Finding the strain along [001] under uniaxial stress at which SnSiO4 (Cmmm) reaches a target uniaxial stress

To find the strain along [001] under uniaxial stress that gives SnSiO4 (Cmmm) a uniaxial stress of 1.8 GPa (within 0.3 GPa), I ran a series of PET-OMat-S calculations in UPET. Runs can be set up at -1, -0.5, +0.5 and +1 %, but not at any setting other than these.

Starting at −0.5 %, the calculation gives −1.7 GPa. The value so far is too low. Since more stretching needs more tensile stress, the next setting to try is +1 %, which gives 3.3 GPa. A straight line through the last two runs reaches the target at about +0.55 %. The nearest available setting is +0.5 %, which gives 1.7 GPa. This result is close enough to 1.8 GPa, and the search ends after three runs.